**The mean nearest-neighbour distance of MgCu4Sn (F-43m) as a function of pressure**

The question is which pressure gives MgCu4Sn (F-43m) a mean nearest-neighbour distance of 2.5848 Å, within 0.0050 Å. Runs at several settings with RPBE+D3 in VASP answer it. For reference, the available settings are 0, 4, 8 and 16 GPa, and no others.

We begin at 0 GPa, which gives 2.6201 Å. The current value is too high. From physics, pressure usually brings the atoms closer together, so the search steps to 4 GPa. This gives 2.5860 Å. This lies within the tolerance, so the search ends after two runs.